This section follows a search for the biaxial strain in the (001) plane that gives MgS (rock salt) a minimum direct gap of 5.04 eV, within 0.02 eV, the minimum direct gap being calculated with HSE06@PBE in GPAW. All structures had first been relaxed with PBEsol, and the present calculations were carried out on these relaxed structures. Only the settings -1, 0, +1 and +2 % are open to calculation, which means that the value in question has to be located within this fixed set.

At 0 %, the starting point, the result is 4.97 eV.

As the result is too low and one run is not enough to tell the direction, we try −1 % next, which gives 5.05 eV.

This lies within the tolerance, and the search ends here.

If one interpolates between the runs, the value of exactly 5.04 eV corresponds to about −0.88 %.